Crystals that contain germanium: picking a crystal with the desired minimum direct gap

There are 10 crystals that contain germanium to choose from, and the goal is a minimum direct gap of 1.63 eV within 0.06 eV. Candidates are calculated in turn with r2SCAN+rVV10 in VASP.

The table lists the mean nearest-neighbour distance for each candidate, as obtained in earlier calculations.

| candidate | structure | mean nearest-neighbour distance (Å) |
|---|---|---|
| TiGe | zinc blende | 2.5128 |
| Ge3PbSe4 | Pm | 2.5854 |
| GeSb2Te4 | R-3m | 2.9866 |
| Ge3SnO8 | Cmmm | 1.9070 |
| TiNiGe | half-Heusler | 2.4295 |
| GeSnS4 | P-3m1 | 2.4932 |
| Ca3GeO | Pm-3m | 2.5461 |
| TiGeO3 | cubic perovskite | 2.0846 |
| Ga2Ge2O5 | P-3m1 | 2.1139 |
| HfGeTe4 | Cmc2_1 | 2.7328 |

Earlier results for crystals that contain germanium show that those with a larger mean nearest-neighbour distance mostly have a smaller minimum direct gap. That guides the choice of the next candidate. The first candidate is TiGe, with a minimum direct gap of 0.44 eV. To bring the value up, the next candidate has a smaller mean nearest-neighbour distance: Ge3SnO8 (1.9070 Å). The result is 1.96 eV. Linearly, the last two results point to a mean nearest-neighbour distance near 2.0385 Å. The next candidate is TiGeO3, whose mean nearest-neighbour distance of 2.0846 Å is nearest, and it gives 2.43 eV. The result for TiGeO3 moved away from the target, against the rule of thumb, so the mean nearest-neighbour distance is not all that matters here. The search goes on. To bring the value down, the next candidate has a larger mean nearest-neighbour distance: TiNiGe (2.4295 Å). The result is 1.60 eV. This is close enough to 1.63 eV, and the search ends here after four runs.